Among 13 films with (11-20) faces, I looked for one with an ionisation energy of 7.0 eV (within 0.1 eV), calculating the candidates one after another with HSE06 in VASP. These calculations start from structures that had already been relaxed with LDA.

Here are the values of band gap for the candidates, all from earlier calculations:

| candidate | crystal structure | film | band gap (eV) |
|---|---|---|---|
| K2BrCl(11-20) | R-3m | 8.8 Å | 5.3 |
| Zn2AsBr(11-20) | R3m | 8.1 Å | 2.1 |
| AlGa4As3P2(11-20) | R3m | 7.8 Å | 1.7 |
| Ga4BiSbP2(11-20) | – | 8 Å, Bi at the surface | 1.4 |
| Zn5Be15Te2S18(11-20) | – | 9 Å, Te at the surface | 3.3 |
| BaSrCuBrO2(11-20) | R3m | 4.1 Å | 2.9 |
| Li5Br2Cl3(11-20) | R-3m | 5.4 Å | 5.4 |
| In3AsP2(11-20) | P3m1 | 8.3 Å | 1.9 |
| Cd2TeS(11-20) | P3m1 | 8.6 Å | 2.5 |
| ZnS(11-20) | R3m | 5.6 Å | 3.9 |
| ScInCu2O4(11-20) | P-3m1 | 8.1 Å | 1.7 |
| Al2PN(11-20) | P3m1 | 6.9 Å | 2.5 |
| CdHgSeS(11-20) | P3m1 | 8.4 Å | 2.2 |

Among films with (11-20) faces, earlier results indicate that a larger band gap usually goes with a higher ionisation energy. That trend is used to guide the search. First up is Cd2TeS(11-20), with a result of 6.1 eV. The result is too low, so a crystal whose band gap is larger comes next. That is ZnS(11-20) (3.9 eV), which gives 6.8 eV. That is too low, so the next candidate should have a band gap that is larger: K2BrCl(11-20), with 5.3 eV. It gives 6.5 eV. For K2BrCl(11-20) the value went the wrong way despite the rule of thumb, which shows that the band gap alone does not decide the outcome. Even so, the search goes on. Being too low, this calls for a candidate with a band gap that is larger. Li5Br2Cl3(11-20), at 5.4 eV, gives 6.9 eV. This is the crystal we were looking for, so the search stops here.